The question here is which of 11 yttrium vacancies has a defect formation energy of 6.3 eV, within 0.2 eV. The defect formation energy is calculated with MACE-MPA-0 in MACE, one candidate at a time. Earlier calculations give the outward shift of the neighbours for every candidate, as listed in the following table.

<table>
<tr><th>candidate</th><th>crystal structure</th><th>defect</th><th>mean outward shift of neighbours (Å)</th></tr>
<tr><td>YGa3</td><td>P6_3/mmc</td><td>Y vacancy, cell of 23 atoms</td><td>−0.18</td></tr>
<tr><td>YNi2Si2</td><td>I4/mmm</td><td>Y vacancy, cell of 24 atoms</td><td>−0.01</td></tr>
<tr><td>YCuAs2</td><td>P4/nmm</td><td>Y vacancy, cell of 31 atoms</td><td>−0.04</td></tr>
<tr><td>LuYCo4</td><td>F-43m</td><td>Y vacancy, cell of 23 atoms</td><td>−0.07</td></tr>
<tr><td>YNi2Ge2</td><td>I4/mmm</td><td>Y vacancy, cell of 24 atoms</td><td>0.00</td></tr>
<tr><td>YScInN3</td><td>P3m1</td><td>Y vacancy, cell of 23 atoms</td><td>0.11</td></tr>
<tr><td>Y2MgGe2</td><td>P4/mbm</td><td>Y vacancy, cell of 29 atoms</td><td>−0.02</td></tr>
<tr><td>Y2Se3</td><td>–</td><td>Y vacancy, sheet, cell of 34 atoms</td><td>−0.01</td></tr>
<tr><td>Y2ScInN4</td><td>I4/mmm</td><td>Y vacancy, cell of 31 atoms</td><td>0.09</td></tr>
<tr><td>YMg2</td><td>P6_3/mmc</td><td>Y vacancy, cell of 35 atoms</td><td>0.03</td></tr>
<tr><td>Y2ScGaN4</td><td>R3m</td><td>Y vacancy (site 1 of 2), cell of 31 atoms</td><td>0.14</td></tr>
</table>

The choice is guided by a trend seen in earlier results for yttrium vacancies: a larger outward shift of the neighbours mostly comes with a higher defect formation energy.

1. A first calculation for the Y vacancy in YMg2 yields a defect formation energy of 1.8 eV.
2. The value lies below the target, so the next candidate should have a larger outward shift of the neighbours. We choose the Y vacancy in YScInN3 (0.11 Å) and obtain 6.2 eV.

It matches the target of 6.3 eV, and the search stops with this crystal.